### Search over share of Al replaced by In for a target formation energy in Al2S3 (R-3c)

Using MACE-MPA-0 in MACE, we searched for the share of Al replaced by In that brings the formation energy of Al2S3 (R-3c) to -0.733 eV/atom, with a tolerance of 0.020 eV/atom. Our runs are restricted to 0, 25, 50, 75 and 100 %, which means any answer must come from among these points.

We began at 25 % and obtained -0.866 eV/atom.

Since the value was below the target and one run alone gave no indication of direction, we tried 50 % next and obtained -0.736 eV/atom. The result matches the target of -0.733 eV/atom within the tolerance, and with two runs made the search was finished.